## Work function as a selection criterion within films with (0001) faces

Among 10 films with (0001) faces, which has a work function of 4.512 eV, within 0.060 eV? To find out, we calculated the work function of one candidate at a time with PBEsol in Quantum ESPRESSO. From earlier calculations, the mean nearest-neighbour distance of each candidate is known. We list these values here.

\begin{tabular}{lrrr}
\hline
candidate & crystal structure & film & mean nearest-neighbour distance (Å) \\
\hline
TiNiO3(0001) & R-3 & 18.1 Å & 1.8903 \\
PtIr3(0001) & P6\_3/mmc & 9.0 Å & 2.6994 \\
Ti(0001) & – & 9 Å, Ti at the surface & 2.7075 \\
Cu9Au2Pt(0001) & P-3m1 & 19.2 Å & 2.5813 \\
Zr3Ti2(0001) & – & 13 Å, Ti at the surface & 2.9411 \\
Cu3Sn(0001) & P6\_3/mmc & 4.2 Å & 2.5806 \\
ZrCu2P2(0001) & P-3m1 & 18.3 Å & 2.3281 \\
Ti3Pb(0001) & P6\_3/mmc & 9.5 Å & 2.7843 \\
WPb2(0001) & P6\_222 & 7.6 Å & 2.8741 \\
Co(0001) & hcp & 15.9 Å & 2.4107 \\
\hline
\end{tabular}

Earlier results for films with (0001) faces show that those with a larger mean nearest-neighbour distance mostly have a smaller work function. We use this to guide the choice of candidates. For the first candidate, Zr3Ti2(0001), the calculation yields a work function of 3.987 eV. Too low a value calls for a smaller mean nearest-neighbour distance. The next candidate is Ti(0001), at 2.7075 Å, and it gives 4.548 eV. This meets the target: Ti(0001) gives 4.548 eV. In total, two runs were made.